## Determination of the biaxial strain in the (0001) plane that yields a target mean nearest-neighbour distance in SrLi2HfGe2 (P-62m)

We determine the biaxial strain in the (0001) plane at which the mean nearest-neighbour distance of SrLi2HfGe2 (P-62m) reaches 2.7637 Å to within 0.0006 Å, using PBE calculations performed with VASP 6.6.1. Calculations could be carried out only at -0.5, 0, +0.5 and +1 %.

An initial calculation at 0 % yields 2.7606 Å. The current value is too low. As stretching a crystal usually moves its atoms apart, the appropriate next setting is +0.5 %, for which the calculation returned 2.7635 Å. This value lies within the tolerance, and the search therefore ends after two runs.